### The Fermi velocity of Ag (P6_3/mmc) as the biaxial strain in the (0001) plane is varied

This section finds the biaxial strain in the (0001) plane that gives Ag (P6_3/mmc) a Fermi velocity of 14.02 ×10⁵ m/s, within 0.02 ×10⁵ m/s. All runs used PBEsol as implemented in the unnamed plane-wave code. Only -4.5, -3, -1.5 and 0 % are available as settings for the runs.

At 0 %, the result is 13.63 ×10⁵ m/s. An extreme setting was tried first. It gave a value that was too low, which left settings on one side only. The second run, with −1.5 %, gave 13.79 ×10⁵ m/s. A straight line through the last two runs points to about −3.7 %. The run at −3 %, the nearest setting, gives 13.91 ×10⁵ m/s. A straight line through the last two runs reaches the target at about −4.4 %. The nearest available setting is −4.5 %, which gives 14.03 ×10⁵ m/s. This is within the tolerance, and the search ends.